The target was an effective hole mass of 0.75 mₑ for LaAlO3 (cubic perovskite), within 0.01 mₑ, reached by varying the share of La replaced by Lu. The calculations used HSE06 in the unnamed plane-wave code. Runs were possible only at 25, 50, 75 and 100 %.

Run 1 was made at 25 % and gave 0.81 mₑ. An initial value above the target, obtained at the limit of the range, left settings on only one side to try. Next was 50 %: 0.78 mₑ. The last two results, joined by a straight line, pointed to about 75 %. The nearest setting was 75 %, which gave 0.75 mₑ. That met the target of 0.75 mₑ within the tolerance, which closed the search.

For reference, each run is listed below in order of execution.

| share replaced (%) | hole mass (mₑ) |
|---|---|
| 25 | 0.81 |
| 50 | 0.78 |
| 75 | 0.75 |